# Screening of point defects in crystals that contain tungsten for a chosen change in volume per atom

Here the question is which of 11 point defects in crystals that contain tungsten reaches a change in volume per atom of 1.6 % within 0.2 %, answered by calculating one candidate at a time with PBE+D3(BJ) in VASP. From earlier calculations, the distance to the site's neighbours is already known for every candidate. These values are collected below.

```
candidate,crystal structure,defect,mean distance to neighbours (Å)
WMoSe2S2,P-6m2,"P-doped, cell of 24 atoms",2.4304
TaW3Se4S4,P3m1,"In-doped, cell of 36 atoms",2.6761
W3MoSe8,Pmm2,"Cl-doped, cell of 24 atoms",2.5033
WS2,P6_3/mmc,"As-doped, +3% biaxial strain in the (0001) plane, cell of 24 atoms",2.5470
W3MoSe3S5,Cm,"Bi-doped, cell of 24 atoms",2.8658
WMo3S8,Pmm2,"I-doped, cell of 24 atoms",2.7806
W2Mo2TeS7,P3m1,"Nb-doped, cell of 36 atoms",2.4493
WSnSeS3,P3m1,"P-doped, cell of 24 atoms",2.4541
WMoSe3S,P3m1,"Ga-doped, cell of 36 atoms",2.5723
WMo2SeS5,P3m1,"V-doped, cell of 36 atoms",2.3558
TaW2MoSe8,P3m1,25% Bi,2.9220
```

In earlier results for point defects in crystals that contain tungsten, a larger distance to the site's neighbours usually came with a larger change in volume per atom. Candidates were selected with this in mind.

Calculation starts with TaW2MoSe8 with 25% Bi, which gives 3.5 %.

Too high. A crystal with a smaller distance to the site's neighbours is chosen, I-doped WMo3S8 (2.7806 Å), and gives 3.3 %.

The value lies above the target. The search therefore moves to Ga-doped WMoSe3S, whose distance to the site's neighbours of 2.5723 Å is smaller, and obtains 1.2 %.

From a straight line through the two most recent results, the target corresponds to a distance to the site's neighbours of roughly 2.6120 Å. The nearest remaining candidate, In-doped TaW3Se4S4 (2.6761 Å), gives 2.4 %.

At the end of the search, no candidate matched. The results so far, combined with the rule that guided the selection, narrow the expected distance to the site's neighbours to values between 2.5723 Å and 2.6761 Å. No candidate left untried falls within these bounds. The closest result, 1.2 %, was obtained for Ga-doped WMoSe3S over four runs in total.